For BaAlGeH (P3m1), which pressure gives a volume per atom of 19.8 Å³? A result within 0.1 Å³ counts. We find out with PBEsol in VASP. Keep the available settings in mind. They are 0, 2, 4 and 8 GPa, and nothing in between.

Our first setting is 0 GPa. It gives 20.6 Å³. With the value too high, we look to what we know: pressure lowers the volume per atom. This points to 2 GPa, which gives 19.8 Å³. That falls within the tolerance. We are done after two runs.